Task: find the biaxial strain in the (0001) plane at which the volume per atom of HgAs2O6 (P-31m) reached 12.39 Å³, within 0.02 Å³. Calculations were run with PBE in Quantum ESPRESSO 7.5. Only the settings 0, +0.75, +1.5 and +2.25 % were available for runs.

The first run, at 0 %, gave 12.20 Å³. The value so far was too low. Since stretching a crystal usually gives it more volume, the next run used +1.5 %, on the side this pointed to, and gave 12.40 Å³. The result lay within the tolerance, so the search stopped there.